The task is to find the share of P replaced by Sb at which InP (zinc blende) has an entropy at 298 K of 35 J/(K·mol of atoms), within 1 J/(K·mol of atoms), using PET-OMAD-S in UPET. Calculations are available only at 0, 25, 50, 75 and 100 %.

The search starts at 100 %, which gives 44 J/(K·mol of atoms).

At the first setting, which lies at one end of those available, the value is too high. It follows that the next candidate is 75 %. This run gives 42 J/(K·mol of atoms).

Right direction, not far enough: the next run, at 50 %, gives 39 J/(K·mol of atoms).

The last two runs, joined by a straight line, point to about 17 %. At 25 %, the nearest available setting, the value is 35 J/(K·mol of atoms).

The result is within the tolerance, and no further run is needed.

All runs described above are collected here in order.

| share replaced (%) | entropy at 298 K (J/(K·mol of atoms)) |
|---|---|
| 100 | 44 |
| 75 | 42 |
| 50 | 39 |
| 25 | 35 |